Which of 10 crystals of space group Cm has a shear modulus of 39.99 GPa, within 5.00 GPa? To find out, we calculate the shear modulus of one candidate after another with PET-MAD-S 1.6 in UPET. The table below gives the mean nearest-neighbour distance of the candidates, as obtained in earlier calculations.

```
candidate     mean nearest-neighbour distance (Å)
ZrTa2Nb3N6                                   2.19
Mg10AlIn3                                    2.91
AlGa3In2Sb6                                  2.69
W4Si5Ge3                                     2.61
ZnGaAuSe3                                    2.43
In6SbAs3P2                                   2.61
AlGa2In3Sb6                                  2.71
Si2Ge                                        2.37
Al6GaInAs2P6                                 2.39
GaAlAs2                                      2.46
```

In earlier results for crystals of space group Cm, crystals with a larger mean nearest-neighbour distance were mostly found to have a lower shear modulus. This is taken into account when selecting the next candidate.

1. For In6SbAs3P2, the first crystal calculated, the result is 25.77 GPa.
2. Since the value is too low, the next candidate is GaAlAs2, with a smaller mean nearest-neighbour distance of 2.46 Å. Its result is 39.73 GPa.

It matches the target of 39.99 GPa within the tolerance, and the search stops after two runs.